This section follows a search through 16 crystals of space group P4/nmm for a maximum zone-centre phonon frequency without LO shift of 640.6 cm⁻¹, with a tolerance of 40.0 cm⁻¹, where each candidate was calculated in turn with r2SCAN in the unnamed plane-wave code.

Known from earlier work, the volume per atom of each candidate appears in the table below.

```
candidate,volume per atom (Å³)
KLaHfO4,15.73
HfTiC2,11.40
ThIr2Si2,17.33
BaIF,29.36
LiNiBC,10.94
LuTiSi,19.38
ZrAg,20.01
ThAl2Au2,20.13
NaCuTe,22.54
HfTaC2,11.74
ThBiSe,28.36
LaZnSbSe,26.52
PbIF,27.73
ThSbSe,26.95
PtRu,14.39
AlNiBN,9.25
```

Among crystals of space group P4/nmm, a larger volume per atom has mostly gone along with a lower maximum zone-centre phonon frequency without LO shift in earlier results, which served as a guide in this search.

Starting with ThBiSe, the calculation yields 155.3 cm⁻¹. The value is too low, which points to a crystal with a smaller volume per atom, and ZrAg, whose volume per atom is 20.01 Å³, yields 211.6 cm⁻¹. As the result falls short of the target, HfTaC2, with a smaller volume per atom of 11.74 Å³, is calculated next and gives 618.4 cm⁻¹. This is the crystal that was sought, and the search ends here.